The task is to find, among 10 crystals of the NiAs type that contain tellurium, one whose density equals 6.3 g/cm³ within 0.1 g/cm³. Each candidate is calculated in turn with UPET 0.3.1 at the PET-OMAD-S level. The following table gives the mean atomic mass, already known, for every candidate.

```
candidate  mean atomic mass (u)
CdTe                      120.0
ScTe                       86.3
YTe                       108.3
RhTe                      115.3
HgTe                      164.1
PbTe                      167.4
PdTe                      117.0
ZnTe                       96.5
LuTe                      151.3
SbTe                      124.7
```

The choice is guided by earlier results for crystals of the NiAs type that contain tellurium, in which the density is mostly higher where the mean atomic mass is higher. Starting with SbTe, the result is 7.1 g/cm³. The value exceeds the target. Next, YTe is chosen for its lower mean atomic mass (108.3 u), and 6.4 g/cm³ is obtained. The search is ended here, since this crystal is the one sought. It was found after two runs.